Crystals that contain tungsten: locating a crystal by its band gap

The aim is to find, among 12 crystals that contain tungsten, one with a band gap of 4.6 eV (tolerance 0.2 eV). Each candidate is calculated in turn with LDA in the unnamed plane-wave code.

Candidates with their known mean atomic mass:

```
candidate  structure  mean atomic mass (u)
WC             P-6m2                    98
K2WO4           C2/m                    47
WO3           P2_1/c                    58
WGe2            Pnma                   110
WSi2          I4/mmm                    80
WSe2           P-6m2                   114
WN2           P6_422                    71
Na2WO4        spinel                    42
WP              Pnma                   107
SrWO4         I4_1/a                    56
WS2         P6_3/mmc                    83
WP2           Cmc2_1                    82
```

The choice is guided by earlier results for crystals that contain tungsten, where a higher mean atomic mass mostly came with a smaller band gap. I started with WO3. Result: 1.5 eV. Too low. Moving to a lower mean atomic mass, I ran K2WO4 (mean atomic mass 47 u) and got 4.6 eV. That is close enough to 4.6 eV to be within the tolerance, so this crystal is the one sought.